## Setting the volume per atom of YSc2InN4 (I-4m2) by strain along [001] under uniaxial stress

This search uses LDA in CP2K 2026.2 to find out at which strain along [001] under uniaxial stress the volume per atom of YSc2InN4 (I-4m2) comes to 11.90 Å³, within 0.01 Å³. The available settings are limited to -3, -2, -1 and 0 %.

First up is 0 %, giving 12.07 Å³. So far the result is too high, and stretching a crystal usually gives it more volume. That points to -1 %, and the run there gives 12.01 Å³.

A linear estimate from the last two runs points to about -2.8 %. The closest setting we can use is -3 %, and it gives 11.90 Å³. Close enough to 11.90 Å³, so no further runs are needed.